The task is to find the pressure that gives MgZnO2 (P3m1) a volume per atom of 11.46 Å³ within 0.04 Å³. Each run is a rigid-ion Morse calculation in LAMMPS. Only 0, 2.5, 5, 7.5 and 10 GPa are available as settings for the runs.

The first run is at 0 GPa and gives 11.87 Å³.

So far the value is too high. The next setting follows from the fact that pressure lowers the volume per atom, which points to 2.5 GPa. Its result is 11.67 Å³.

From the last two runs, a linear estimate lands at about 5.1 GPa. At 5 GPa, the closest setting available, the result is 11.48 Å³.

That meets the target within the tolerance, and the search ends there.